A minimum direct gap of 2.68 eV, within 0.02 eV, was sought for La2SeO2 (P-3m1) by varying the strain along [0001] under uniaxial stress. All runs were performed with optB88-vdW in CP2K 2026.2. Before the present calculations, all structures had been relaxed using PBEsol. The settings available for the runs are limited to -2, -1, 0, +1 and +2 %.

The search was begun at 0 %, where 2.78 eV was obtained.

The result exceeds the target. Since one run cannot indicate the direction, a further run was made at +1 %, which yielded 2.69 eV. The target of 2.68 eV was thus met within the tolerance, and no further runs were made.